The question is which of 10 crystals that contain oxygen reaches a density of 7.3 g/cm³, to within 0.2 g/cm³. Each candidate is calculated in turn using rVV10 in the unnamed code. Below, the table lists the mean atomic mass of each candidate, which is already known.

| candidate | structure | mean atomic mass (u) |
|---|---|---|
| AuO2 | Cmcm | 76 |
| CO2 | Cmce | 15 |
| ZnCdO2 | P4/mmm | 52 |
| Al2Ge2O5 | P-3m1 | 31 |
| H2C4NO | P2_1/c | 10 |
| PbTiO3 | P4mm | 61 |
| Ga2Ge2O5 | P-3m1 | 41 |
| H5C9SClO | P-1 | 12 |
| CaSnO2 | P4mm | 48 |
| Sr2HfSnO6 | P4/mmm | 57 |

The next candidate was chosen using a trend from earlier results for crystals that contain oxygen: a higher mean atomic mass mostly goes with a higher density. Starting with AuO2, the calculated density is 9.2 g/cm³. Because this is too high, we move to a lower mean atomic mass and calculate PbTiO3, whose mean atomic mass is 61 u. This gives 7.4 g/cm³. The search stopped here, since this crystal gives the required value within the tolerance.